# A screen of films with (11-20) faces by electron affinity

We look for a crystal with an electron affinity of 4.07 eV, allowing 0.08 eV, among 14 films with (11-20) faces. One candidate at a time is calculated with PBE+D3(BJ) in CP2K 2026.2. Before these calculations, the structures had been relaxed with another method, PBEsol. Earlier calculations give the band gap for every candidate, as listed below.

\begin{tabular}{lrrr}
\hline
candidate & crystal structure & film & band gap (eV) \\
\hline
ZnGaTlO4(11-20) & R3m & 6.8 Å & 0.643 \\
HgZnTe2(11-20) & R3m & 6.7 Å & 1.124 \\
Zn3HgS4(11-20) & P3m1 & 7.7 Å & 1.931 \\
Mg2AsI(11-20) & R3m & 6.6 Å & 1.468 \\
Al4InP5(11-20) & R3m & 3.9 Å & 2.250 \\
Cd2AsCl(11-20) & R3m & 8.8 Å & 0.926 \\
CdZnS2(11-20) & R3m & 7.9 Å & 2.055 \\
Ga2InAs2P(11-20) & P3m1 & 6.1 Å & 0.394 \\
Al2PN(11-20) & R3m & 5.2 Å & 0.798 \\
GaCuO2(11-20) & P6\_3/mmc & 7.4 Å & 0.567 \\
NaLiCl2(11-20) & R-3m & 9.4 Å & 4.608 \\
AlBiO3(11-20) & R-3 & 10.1 Å & 2.494 \\
AlBN2(11-20) & P3m1 & 5.7 Å & 2.300 \\
Al3AsP2(11-20) & P3m1 & 3.9 Å & 2.168 \\
\hline
\end{tabular}

To choose among the candidates, we use what earlier results for films with (11-20) faces show: a larger band gap mostly comes with a smaller electron affinity. For AlBN2(11-20), the first candidate, the calculated electron affinity is 2.76 eV. The value is too low. A smaller band gap should help, so GaCuO2(11-20) (0.567 eV) is next. Its result is 4.08 eV. With this result the search is complete, and this is the crystal that was looked for.